Using PBE in CP2K, we search for the biaxial strain in the (001) plane at which the in-plane stress of Ta2WMo2 (I4mm) equals 6.725 GPa within 0.700 GPa. At present, runs can be done only at -1.5, -0.75, +0.75 and +1.5 %.

At +0.75 %, the first run gives 3.336 GPa. So far the result is too low, and more stretching needs more tensile stress. The search therefore moves to +1.5 %, giving 6.503 GPa. The result meets the target of 6.725 GPa within tolerance, and the search is complete.